Consider Cs2PbO3 (Cmc2_1). Calculations with AM05 in SIESTA are used to find the strain along [001] under uniaxial stress at which its band gap equals 1.348 eV, to within 0.008 eV. Before these calculations, the structures were relaxed with PBE, a different method. We are restricted to the settings -1, 0, +1 and +2 %, and no other runs can be performed.

We begin at 0 % and obtain 1.403 eV.

Because the value is too high and one point fixes no direction, we take a second point at +2 %, where we find 1.301 eV.

The straight line through the two latest runs meets the target at about +1.1 %. Taking the nearest available setting, +1 %, we find 1.353 eV.

The result lies within the tolerance, and the search for 1.348 eV is complete after three runs.